**Finding the share of Si replaced by Ti that gives SiO2 (P6_3/mmc) a target density**

For SiO2 (P6_3/mmc), I need the share of Si replaced by Ti that brings the density to 1.944 g/cm³, within 0.006 g/cm³. The runs use PBEsol in VASP. I have no settings other than 0, 25, 50, 75 and 100 % to work with.

At 75 % the result is 1.859 g/cm³.

That is below the target. I cannot yet tell the direction, so I run 100 % as well. Result: 1.827 g/cm³.

A straight line through the last two runs reaches the target at about 9 %. The nearest setting available is 0 %, which gives 1.941 g/cm³.

That is within the tolerance, so I stop here.

The runs described above, in the order they were made:

| share replaced (%) | density (g/cm³) |
|---|---|
| 75 | 1.859 |
| 100 | 1.827 |
| 0 | 1.941 |